**Searching among crystals of three elements for a given density**

We have 14 crystals of three elements and want one with a density of 4.0 g/cm³, allowing 0.2 g/cm³. Calculations with LDA in SIESTA are made for one candidate at a time.

We start from the mean atomic mass of the candidates, known in advance and given in the following table.

```
candidate         mean atomic mass (u)
ZrSiC2 (P3m1)                     35.8
Cu3AsSe4 (I-42m)                  72.7
Al6As5P (P3m1)                    47.3
YScN2 (C2/m)                      40.5
TaMnAl10 (P312)                   42.1
RuBiO3 (R3m)                      71.6
HfSiO4 (Cmmm)                     45.1
HfTi3Ge4 (Pmmm)                   76.6
Li3PtSn4 (P2/m)                   86.3
Li8TiO6 (R-3)                     13.3
AlB3P4 (Pmm2)                     22.9
Ga2InN3 (I-4m2)                   49.4
LiNbO3 (P4mm)                     29.6
Si3Ge3Sn2 (Cm)                    67.4
```

Earlier results for crystals of three elements show that those with a higher mean atomic mass mostly have a higher density. We use this to guide the choice. Our first candidate, TaMnAl10, has a density of 4.8 g/cm³. This is too high, so we turn to a crystal with a lower mean atomic mass: ZrSiC2, whose mean atomic mass is 35.8 u. It gives 4.6 g/cm³. A straight line through the last two results puts the target at a mean atomic mass of about 16.9 u. Among the crystals left, Li8TiO6 comes nearest, with 13.3 u, and it gives 2.8 g/cm³. The last two results, joined by a straight line, reach the target at a mean atomic mass of roughly 28.3 u. LiNbO3, with 29.6 u, is the nearest candidate left, and its result is 4.1 g/cm³. The search is finished, since this crystal comes close enough to 4.0 g/cm³. It took four runs.